### Screening crystals of space group I-4m2 to match a target formation energy

In this example we had 10 crystals of space group I-4m2 and wanted to find one with a formation energy of −2.89 eV/atom, within 0.10 eV/atom. We calculated the formation energy with MS2 in VASP, one candidate at a time.

For each candidate, the mean nearest-neighbour distance was available from earlier calculations, and we gathered these values into the table below.

```
candidate,mean nearest-neighbour distance (Å)
AlSb2As3,2.60
ZrPtRuSi2,2.47
VWO4,1.94
SiGe4,2.43
Hf2SiGeO8,1.75
Y2ScInN4,2.32
TiWO4,1.96
Y2VAsO8,1.81
Si3Ge5Sn2,2.47
Y2GaInN4,2.18
```

Among crystals of space group I-4m2, a larger mean nearest-neighbour distance had mostly gone together with a higher formation energy in earlier results. This pattern helped us decide which candidate to try.

The search started with Y2ScInN4. The calculation gave −1.35 eV/atom. This was too high, so next we chose a crystal with a smaller mean nearest-neighbour distance: VWO4, whose mean nearest-neighbour distance is 1.94 Å. It gave −2.16 eV/atom. Too high. We moved to a crystal with a smaller mean nearest-neighbour distance and chose Hf2SiGeO8, at 1.75 Å. Its result was −3.07 eV/atom. We drew a straight line through the last two results. It reached the target at a mean nearest-neighbour distance of about 1.79 Å, so we took Y2VAsO8, the closest remaining candidate at 1.81 Å. It gave −2.87 eV/atom. Its result fell within the tolerance of the target, and we ended the search after four runs.